The search covers 8 crystals of space group P6_3/mmc that contain phosphorus and stops at one whose minimum optical phonon frequency is 104 cm⁻¹, within 3 cm⁻¹. Calculations use r2SCAN in the unnamed plane-wave code, one candidate per run.

Earlier calculations give the volume per atom of each candidate, listed below.

| candidate | volume per atom (Å³) |
|---|---|
| MoP | 14.44 |
| SrCuP | 20.69 |
| NiMoP2 | 13.38 |
| Nb2PC | 13.66 |
| Ba3BPO3 | 22.41 |
| Li2AuP | 15.28 |
| CaCuP | 18.32 |
| Li3P | 14.63 |

In crystals of space group P6_3/mmc that contain phosphorus, the minimum optical phonon frequency is mostly lower when the volume per atom is larger, as earlier results show. The search uses this trend to pick candidates. The search starts with Ba3BPO3, which gives 46 cm⁻¹. Since the value is below the target, a crystal with a smaller volume per atom is chosen next. This is CaCuP, at 18.32 Å³, and it gives 102 cm⁻¹. This crystal meets the target of 104 cm⁻¹, found after two runs.